Using VASP 6.6.1 with r2SCAN+D3(BJ), a series of runs is made to locate the biaxial strain in the (100) plane at which the volume per atom of W4SeS7 (Cm) matches 17.411 Å³ to within 0.040 Å³. Calculations can be run only at the following settings: -3, -2, -1 and 0 %.

The first run, at 0 %, gives 18.294 Å³. The value so far is too high. Since stretching a crystal usually gives it more volume, the next setting lies on the side this indicates, and -2 % gives 17.698 Å³. The last two points, joined by a straight line, meet the target at around -3.0 %. Taking the nearest available setting, -3 %, the result is 17.408 Å³. With this the target of 17.411 Å³ is met to within tolerance, and no further runs are needed.